The task in this exercise is to find the share of Ga replaced by Al that brings the electronic permittivity of Ga2O3 (C2/m) to 3.71, to within 0.05, using PBEsol as implemented in VASP 6.6.1. Calculations are available only at the following settings: 0, 25, 50, 75 and 100 %.

A first calculation at 50 % returns 3.59. One run cannot show whether to increase or decrease the setting, and the value is too low. At 75 % we obtain 3.39. Next, a straight line through the two latest points suggests about 35 %. The nearest available choice, 25 %, yields 3.85. Since 25 % and 50 % are neighbours and their results straddle 3.71 without either falling within the tolerance, no available setting fits. The best we can do is 50 %, at 3.59. Drawing a straight line between the two results, the target is reached at about 38 %.